To identify which of 12 crystals of space group Cm that contain sulfur reaches a maximum atomic spin moment of 2.781 μB, within 0.100 μB, the candidates are calculated in turn with PBEsol in VASP. The table below lists the volume per atom of the candidates as known from earlier calculations.

\begin{tabular}{lr}
\hline
candidate & volume per atom (Å³) \\
\hline
CdFeSeS & 22.723 \\
Cr2CuTe2S2 & 19.676 \\
MnHgSeS & 24.357 \\
Mn5SeS4 & 21.323 \\
ZnCoS2 & 17.498 \\
MnCdSeS & 24.136 \\
MnZnS2 & 19.522 \\
MnCuSO & 12.860 \\
MnHgS2 & 22.514 \\
FeCuSO & 12.781 \\
LiCrSeS & 16.187 \\
LiVSeS & 15.853 \\
\hline
\end{tabular}

Earlier results for crystals of space group Cm that contain sulfur show that a larger volume per atom mostly goes with a larger maximum atomic spin moment. This is used to guide the choice. As the first candidate, LiVSeS is calculated, and its maximum atomic spin moment comes out as 1.351 μB. Too low a value is obtained, so the search moves to a larger volume per atom. For Mn5SeS4, with 21.323 Å³, the result is 4.192 μB. A volume per atom of about 18.606 Å³ is estimated for the target by a straight line through the last two points. MnZnS2, with 19.522 Å³, comes nearest and yields 3.987 μB. As the value is too high, LiCrSeS is calculated next, its volume per atom being smaller at 16.187 Å³. The result is 2.716 μB. The crystal sought is thus found after four runs.